### Dependence of the volume per atom of Zr2HfN3 (P-3m1) on biaxial strain in the (0001) plane

Calculations with SevenNet-l3i5, performed in SevenNet, are used to determine the biaxial strain in the (0001) plane at which Zr2HfN3 (P-3m1) attains a volume per atom of 11.783 Å³, within 0.030 Å³. Calculations can be carried out only at the following settings: -3, -2, -1 and 0 %.

The search begins at -1 %, where the result is 11.966 Å³. At this stage the result was too high. It is known that stretching a crystal usually gives it more volume. Accordingly, the search moved to -3 %, where the calculated value was 11.702 Å³.

The straight line through the two most recent points crosses the target at about -2.4 %. A run at -2 %, the nearest available setting, gives 11.836 Å³. Between the adjacent settings -3 % and -2 % the calculated value passes the target of 11.783 Å³, but neither result is within the tolerance. Interpolating linearly gives an estimated setting of about -2.4 %. The closest result obtained is that for -2 %, 11.836 Å³.